### Finding the biaxial strain in the (001) plane at which W (bcc) reaches a target Drude plasma energy

We want the biaxial strain in the (001) plane at which W (bcc) has a Drude plasma energy of 8.0 eV. A tolerance of 0.1 eV is allowed. The runs use PBE in FLEUR. The structures used here come from an earlier relaxation with PBEsol. The available settings are -3, -1.5, 0, +1.5 and +3 %. No other values can be run.

Starting at 0 % gives 7.7 eV.

That is below the target. A single run cannot tell the direction, so we also try -1.5 %. It gives 8.0 eV.

This is within the tolerance. The search ends after two runs.